**A wanted electron affinity sought among films that contain selenium**

Calculations with LDA in VASP are made for one candidate at a time, to find which of 10 films that contain selenium has an electron affinity of 3.821 eV within 0.030 eV. Structures relaxed previously with PBEsol were used for these calculations. For each candidate, the band gap from earlier calculations is shown in the table.

| candidate | crystal structure | film | band gap (eV) |
|---|---|---|---|
| BiSbTe2Se(010) | Cm | 8.5 Å | 0.39 |
| Ga2HgSe2(010) | C2/m | 9.3 Å | 0.75 |
| NaInSe2(11-20) | R-3m | 7.9 Å | 1.71 |
| Ge3TeSeS(010) | Cm | 5.9 Å | 0.52 |
| Si3SeO5(110) | – | 11 Å, Se at the surface | 2.38 |
| Pb5SeS4(010) | Immm | 5.9 Å | 1.30 |
| HgSe(10-10) | P3_121 | 13.5 Å | 0.84 |
| Pb5TeSe2S2(100) | I4mm | 8.6 Å | 0.69 |
| Zn2SeS(11-20) | P3m1 | 5.8 Å | 2.43 |
| CdSnTeSe(11-20) | R3m | 6.4 Å | 1.24 |

For films that contain selenium, a larger band gap has mostly been found together with a smaller electron affinity. The next candidate is chosen on this basis.

An electron affinity of 3.245 eV is obtained for the first candidate, Pb5SeS4(010). The value lies below the target. The next candidate, BiSbTe2Se(010), has a smaller band gap (0.39 eV) and yields 4.515 eV. The last two results, joined by a straight line, suggest a band gap of about 0.89 eV. Among those left, HgSe(10-10) (0.84 eV) is closest, and it gives 4.999 eV. For HgSe(10-10), the value departs from the target against expectation. Evidently more than the band gap matters, and further candidates are calculated. As the value is too high, CdSnTeSe(11-20) is calculated next, its band gap being larger at 1.24 eV. The result is 3.824 eV. The target is met by this crystal, so no further candidates are examined.